Among 9 crystals of space group R3m, we look for a mean nearest-neighbour distance of 2.3160 Å, within 0.0300 Å, by computing one candidate at a time with PBE in the unnamed code. The candidates and their known mean atomic mass are as follows.

```
candidate    mean atomic mass (u)
Cd2TeSe                     107.8
Ti2Ta2NbSi5                  69.1
Mg3ZnSe3S                    50.9
K4ZnBiAs                     72.2
BaTi2PbO6                    53.6
LuScPt2Bi2                  171.3
Al4GeC2                      29.2
Tl4CdAs4Se                  130.9
Co2Ni3Cu2                    60.1
```

In earlier results for crystals of space group R3m, crystals with a higher mean atomic mass mostly show a larger mean nearest-neighbour distance. The search relies on this trend. We start with Co2Ni3Cu2 and obtain a mean nearest-neighbour distance of 2.4879 Å. The result lies above the target, which points to Al4GeC2 with its lower mean atomic mass of 29.2 u. It yields 2.1368 Å. From a straight line through the two most recent results, the target corresponds to a mean atomic mass of about 45.0 u. The closest remaining crystal is Mg3ZnSe3S (50.9 u), with a result of 2.4715 Å. After three runs, we close the search without a suitable crystal. To meet the target of 2.3160 Å, the crystal needs a mean atomic mass between 29.2 u and 50.9 u according to the data and the search rule. No remaining candidate falls in this interval, and Mg3ZnSe3S comes closest at 2.4715 Å.